For 8 films with (11-20) faces, the surface energy is calculated with MACE-MPA-0+D3(BJ) in MACE 0.3.16, candidate by candidate, until one reaches 0.6 J/m² within 0.1 J/m². The following table lists the mean nearest-neighbour distance for each candidate, taken from earlier calculations.

```
candidate,crystal structure,film,mean nearest-neighbour distance (Å)
CdSnO3(11-20),R-3,8.2 Å,2.0819
GaIn4As5(11-20),R3m,6.4 Å,2.5742
LaAgO2(11-20),P6_3/mmc,7.7 Å,2.1190
InGaZnO4(11-20),R3m,5.0 Å,1.9549
MgZn3O4(11-20),P3m1,8.1 Å,1.9435
LiTaO3(11-20),R3c,7.7 Å,1.9072
GaAlN2(11-20),P3m1,4.7 Å,1.8499
In5Sb2As3(11-20),R3m,4.4 Å,2.6570
```

In films with (11-20) faces, the surface energy is mostly lower when the mean nearest-neighbour distance is larger, as earlier results show. The search uses this trend to pick candidates.

For GaAlN2(11-20), the first candidate, the result is 2.3 J/m². Too high. The next candidate, In5Sb2As3(11-20), has a larger mean nearest-neighbour distance of 2.6570 Å and gives 0.5 J/m². That is within the tolerance, which ends the search with this crystal.